# Selection by ionisation energy among films with (010) faces

Among 12 films with (010) faces, the one with an ionisation energy of 5.233 eV, within 0.100 eV, is sought. Candidates are calculated one after another with PBEsol, using VASP 6.6.1. The candidates and their mean nearest-neighbour distances, taken from earlier calculations, are as follows.

```
candidate        crystal structure    film  mean nearest-neighbour distance (Å)
MgZn3O4(010)                    Cm   8.1 Å                               1.9206
AlGaInSb3(010)                  Cm  19.9 Å                               2.6758
BiSbTe4(010)                  C2/m   4.6 Å                               2.8106
Al5SbAs2P2(010)               Imm2   8.1 Å                               2.4147
AlGa2N3(010)                  Imm2  18.9 Å                               1.8958
PdSeS(010)                  P2_1/c   5.8 Å                               2.2589
Li2NbSbO6(010)                Amm2  10.0 Å                               1.8924
AlIn2SbAs2(010)               Imm2   8.6 Å                               2.5942
Mg2Zn2Te3S(010)                 Cm   6.4 Å                               2.4804
GaAlSb2(010)                Pmc2_1   7.5 Å                               2.6313
BaSn2PbS4(010)                C2/m   8.4 Å                               2.6803
Ge2N2O(010)                     Cc   8.1 Å                               1.7957
```

Previous results for films with (010) faces show mean nearest-neighbour distance and ionisation energy varying in opposite directions in most cases, those with a larger mean nearest-neighbour distance having a lower ionisation energy. This was used to direct the search. The first candidate is AlGa2N3(010), with a calculated ionisation energy of 5.957 eV. To lower the result, a candidate with a larger mean nearest-neighbour distance is selected: MgZn3O4(010) (1.9206 Å), giving 5.898 eV. This result is too high, so a crystal with a larger mean nearest-neighbour distance is taken next: PdSeS(010), with 2.2589 Å. It gives 5.192 eV. This crystal is therefore the one sought.